Search among crystals of space group P4/mbm for a target density of states near the Fermi level

The aim is to find, among 9 crystals of space group P4/mbm, one with a density of states near the Fermi level of 0.23 states/eV per atom, within 0.02 states/eV per atom. Candidates are calculated one by one with LDA in VASP 6.6.1. The table lists the volume per atom of every candidate, taken from earlier calculations.

```
candidate  volume per atom (Å³)
Ta3Cd2                    18.26
Hf3Si2                    17.19
Sc2Ni2Sn                  15.87
SrNbO3                    12.60
La3Si2                    26.16
Zr3Si2                    17.91
Ta3Be2                    13.54
Ca2Au2Pb                  23.33
Ta3Ga2                    15.88
```

The choice follows a trend seen in earlier results for crystals of space group P4/mbm: where the volume per atom is larger, the density of states near the Fermi level is mostly higher.

First calculated: Ca2Au2Pb, at 0.40 states/eV per atom.

To bring the value down, Ta3Cd2 is taken next, with a smaller volume per atom of 18.26 Å³. It gives 0.83 states/eV per atom.

Ta3Cd2 does not follow the rule of thumb: its result moved away from the target. Other factors besides volume per atom play a part. Since the value is above the target, a candidate with a smaller volume per atom follows: SrNbO3, at 12.60 Å³. Result: 0.24 states/eV per atom.

The target value 0.23 states/eV per atom is met by this crystal, and the search stops.